The maximum zone-centre vibration frequency of In2O3 (R-3c) was to be brought to 698 cm⁻¹, within 7 cm⁻¹, by choice of the share of In replaced by Al. The runs used LDA in VASP. No runs were possible between or beyond the listed settings, which were 0, 25, 50, 75 and 100 %.

The first run, at 0 %, gave 608 cm⁻¹. With the first run already at the end of the available settings and its result too low, only one side was left to search. The run at 25 % followed and gave 646 cm⁻¹. The last two runs, joined by a straight line, met the target near 59 %. The next run used 50 %, as near as was available, and gave 694 cm⁻¹. The value lay within the tolerance, which ended the search.